### Candidates from crystals of two elements for a required bulk modulus

Search over 15 crystals of two elements for a bulk modulus of 180 GPa, to within 7 GPa. Calculations: PBEsol in the unnamed code, one crystal at a time. Volume per atom for each candidate, from earlier calculations:

| candidate | volume per atom (Å³) |
|---|---|
| AlPd7 (Fm-3m) | 14.402 |
| NiRh2 (Immm) | 12.540 |
| Th3Na (Cu3Au type) | 30.346 |
| Cu3Ru (Cu3Au type) | 11.989 |
| Al6Ag (R-3) | 16.321 |
| Ge2Sn (P3m1) | 26.710 |
| ScAg (CsCl type) | 19.335 |
| AgBr (zinc blende) | 28.901 |
| Na3P (ReO3 type) | 40.727 |
| In2Ru (Fddd) | 17.972 |
| Nb5V2 (C2/m) | 16.278 |
| Th3Al2 (P4/mbm) | 26.375 |
| Ta3In (P4/mmm) | 18.360 |
| LaCu2 (P6/mmm) | 19.766 |
| TiO2 (Pbcn) | 10.138 |

For crystals of two elements, a larger volume per atom has mostly gone with a lower bulk modulus in earlier results. This guides the choice here.

Began with Th3Na and got 49 GPa. That is below the target. Moved to a smaller volume per atom with Al6Ag, at 16.321 Å³. Result: 88 GPa. Result below target. Next candidate TiO2, whose volume per atom of 10.138 Å³ is smaller. It gives 223 GPa. A straight line through the last two results puts the target at a volume per atom of about 12.107 Å³. Nearest of those left is Cu3Ru, at 11.989 Å³, and it gives 203 GPa. Linear estimate from the last two results: target near a volume per atom of 14.118 Å³. Closest remaining candidate is AlPd7 (14.402 Å³). Result: 199 GPa. Since the last result is too high, tried Nb5V2 (a larger volume per atom, 16.278 Å³) and got 182 GPa. Match found: this is the crystal that was looked for. Search closed.